**Screening of crystals that contain nickel for a specified density**

We require a crystal, from 12 crystals that contain nickel, whose density is 5.045 g/cm³ (tolerance 0.200 g/cm³). Each candidate is calculated in turn with the unnamed code at the PBEsol level. For guidance, the mean atomic mass of each candidate, already known, is tabulated below.

```
candidate   structure  mean atomic mass (u)
CdNiTeSe          R3m                 94.42
MnNi2Sb       Heusler                 73.52
Co2Ni3Si10     I4/mmm                 38.32
Ni2CuSn          Pmmm                 74.91
AlNi4Ge3        Im-3m                 59.96
TaAlCoNi         P4mm                 81.39
Ni3Cu3Sn2        Pmm2                 75.52
NiCuO2           Pmmm                 38.56
NiRu             R-3m                 79.88
Al3NiCuRu        Cmcm                 50.71
Hf3CoNiSi3     Cmc2_1                 92.17
Al5Ni2Cu3          Cm                 44.29
```

The selection draws on earlier results for crystals that contain nickel, in which a higher mean atomic mass has mostly been accompanied by a higher density.

1. We began with Ni2CuSn, which gives 9.693 g/cm³.
2. Being too high, this points towards a lower mean atomic mass. The candidate Co2Ni3Si10, with a mean atomic mass of 38.32 u, gives 5.006 g/cm³.

The target is met by Co2Ni3Si10, at 5.006 g/cm³. The search took two runs.